For BaSrSeO (P4/mmm), we search for the pressure at which the volume per atom equals 24.37 Å³ within 0.10 Å³. All runs use vdW-DF-C09 in SIESTA. Runs are possible at 0, 2, 4 and 6 GPa, and at no other setting.

The search begins at 0 GPa, which gives 26.65 Å³. We know that pressure lowers the volume per atom. With the current value too high, this points to 2 GPa, which yields 25.76 Å³.

Through the last two results, a straight line hits the target near 5.1 GPa. At 6 GPa, the nearest setting we can use, we get 24.34 Å³. This matches the target 24.37 Å³ within the tolerance, so no further run is needed. The search uses three runs.